The aim was to identify, among 12 films that contain lithium, a crystal whose band gap equals 3.16 eV to within 0.10 eV. Calculations at the PBEsol level were run with Quantum ESPRESSO 7.5 for one candidate at a time.

The table below gives the mean nearest-neighbour distance of each candidate, as obtained in earlier calculations.

| candidate | crystal structure | film | mean nearest-neighbour distance (Å) |
|---|---|---|---|
| Li2SnN2(10-11) | P-3m1 | 5.0 Å | 2.0749 |
| Li2CN2(100) | I4/mmm | 7.3 Å | 1.5394 |
| Li5AlO4(010) | Pmmn | 12.8 Å | 1.8324 |
| Li2MnO2F(010) | Cc | 13.1 Å | 1.9088 |
| LiFe6Ge4(0001) | R-3m | 12.8 Å | 2.4328 |
| Li2VMoO4(010) | C2/m | 6.9 Å | 1.9508 |
| LiZnPS4(100) | I-4 | 8.6 Å | 2.1193 |
| Li2Au3Pd3(111) | – | 9 Å, Pd at the surface | 2.7095 |
| Li2AgPb(110) | F-43m | 4.7 Å | 2.7379 |
| Li2NbSbO6(010) | Amm2 | 10.0 Å | 1.8916 |
| LiNbO3(11-20) | R3c | 10.3 Å | 1.8768 |
| Li2Ag2BrCl3(11-20) | R3m | 7.6 Å | 2.4281 |

Since, for films that contain lithium, a larger mean nearest-neighbour distance has mostly been accompanied by a smaller band gap in earlier results, candidates are chosen with this in view. The calculations began with Li2Au3Pd3(111), whose band gap came out as 0.00 eV. Since the last result was too low, a candidate with a smaller mean nearest-neighbour distance was taken. For Li2MnO2F(010) (1.9088 Å), 0.27 eV was obtained. The value falls short of the target. Accordingly, Li2CN2(100), whose mean nearest-neighbour distance is smaller at 1.5394 Å, was calculated next and yielded 3.63 eV. Since the last result was too high, a candidate with a larger mean nearest-neighbour distance was taken. For Li5AlO4(010) (1.8324 Å), 3.33 eV was obtained. The value exceeds the target. Accordingly, LiNbO3(11-20), whose mean nearest-neighbour distance is larger at 1.8768 Å, was calculated next and yielded 3.13 eV. The target of 3.16 eV is thus met within the tolerance, and the search is concluded after five runs.